The volume per atom of Pb2TeS (Pmm2) as a function of biaxial strain in the (100) plane

The question addressed is which biaxial strain in the (100) plane brings the volume per atom of Pb2TeS (Pmm2) to 30.752 Å³, within 0.100 Å³. Answers are obtained from r2SCAN calculations carried out in VASP 6.6.1. Within this study, a crystal can be evaluated at -3, -1.5, 0, +1.5 and +3 % only.

The search begins at 0 %, where the result is 31.934 Å³.

So far the value is too high. It is known that stretching a crystal usually gives it more volume. The search therefore moves to -3 %, and the result is 30.811 Å³. This value satisfies the tolerance, and the search therefore ends.